Reaching a set in-plane stress in Ta2C (CdI2 type) by changing the biaxial strain in the (0001) plane

For Ta2C (CdI2 type), which biaxial strain in the (0001) plane brings the in-plane stress to 7.010 GPa, within 1.000 GPa? We calculate it with LDA, using SIESTA. Any run has to use one of -2.4, -1.2, +1.2 and +2.4 %. Settings in between are not available.

We start at +2.4 % and get 13.380 GPa.

So far the result is too high. The physics helps here: more stretching needs more tensile stress. Following that, we run +1.2 % and obtain 7.049 GPa. That lands within the tolerance around the target 7.010 GPa, and we stop.